Dependence of the mean nearest-neighbour distance of Al4GaP5 (Imm2) on the strain along [010] under uniaxial stress

For Al4GaP5 (Imm2), the strain along [010] under uniaxial stress is varied until the calculated mean nearest-neighbour distance equals 2.3639 Å within 0.0004 Å. All runs use r2SCAN in VASP. Calculations are available only at the settings -1, -0.5, 0, +0.5 and +1 %.

The initial run is made at 0 % and gives 2.3671 Å. The value so far is too high. Since stretching a crystal usually moves its atoms apart, the next run used -1 %, which gave 2.3601 Å. A linear estimate from the last two results places the target near -0.46 %. The closest setting that can be used is -0.5 %, and it yields 2.3638 Å. That result is within the tolerance, and the search is complete after three runs.